Among 13 crystals of space group Cm, a crystal is sought whose effective electron mass is 0.98 mₑ, to within 0.02 mₑ. For this purpose the effective electron mass is calculated candidate by candidate with PBEsol using SIESTA. For each candidate, the band gap has already been calculated. The values are given below.

| candidate | band gap (eV) |
|---|---|
| Mg2ZnHgSe4 | 1.119 |
| Lu3GaO6 | 2.777 |
| YAl2Ga4InN8 | 1.639 |
| Zn6Cd2SeS7 | 1.646 |
| CdHgSn2Te4 | 0.430 |
| ScGaIn2N4 | 1.077 |
| Zn6Te3SeS2 | 1.027 |
| HfCu2HgSeS3 | 0.714 |
| MgHfAl4N6 | 3.596 |
| Sc3InO6 | 3.358 |
| Al6PN5 | 0.576 |
| Zn2Cd2HgSe4S | 0.464 |
| AlGaIn2O6 | 1.831 |

The selection makes use of the observation, from earlier results for crystals of space group Cm, that a larger band gap is mostly accompanied by a larger effective electron mass.

For the first candidate, Zn2Cd2HgSe4S, the calculation gives 0.06 mₑ. This result is too low, so a crystal with a larger band gap is taken next: MgHfAl4N6, with a band gap of 3.596 eV. It gives 0.99 mₑ. This crystal meets the target of 0.98 mₑ within the tolerance and is thus the one that was sought. The search required two runs.